### Adjusting the strain along [001] under uniaxial stress to reach a wanted band gap in Cs2MgH2F2 (I4/mmm)

The task is to find the strain along [001] under uniaxial stress that brings the band gap of Cs2MgH2F2 (I4/mmm) to 3.60 eV, within 0.01 eV. Each run is a calculation with PBEsol in ABINIT. The calculations are limited to the settings -3, -1.5, 0, +1.5 and +3 %.

Step 1: run at -3 %. The value is 3.73 eV. The first setting lies at the end of the range. Its value is too high. So the search continues on the one side that is left, with -1.5 %. This gives 3.69 eV.

We draw a straight line through the last two results. It meets the target near +1.9 %. We run at +1.5 %, the closest setting, and get 3.60 eV. The value matches the target within the tolerance. The search is complete after three runs.